### The pressure that gives Ti2SiGe (Pmmm) a chosen mean nearest-neighbour distance

For Ti2SiGe (Pmmm), the mean nearest-neighbour distance depends on pressure. The aim is a value of 2.5941 Å, within 0.0040 Å. The calculations are done with PBEsol in CP2K. The settings at which a calculation may be performed are restricted to 0, 5, 10 and 20 GPa.

The first result is 2.6249 Å. It comes from the run at 0 GPa. So far the result was too high. It is known that pressure usually brings the atoms closer together. That pointed to 5 GPa as the next setting. The run gave 2.6049 Å. A straight line through the last two runs reaches the target at about 7.7 GPa. The nearest available setting is 10 GPa. It gives 2.5867 Å. The search ends without a match. 5 GPa and 10 GPa are neighbouring settings. Their results bracket 2.5941 Å. Both miss the tolerance. 10 GPa comes closest, with 2.5867 Å. Linear interpolation puts the target at about 8.0 GPa.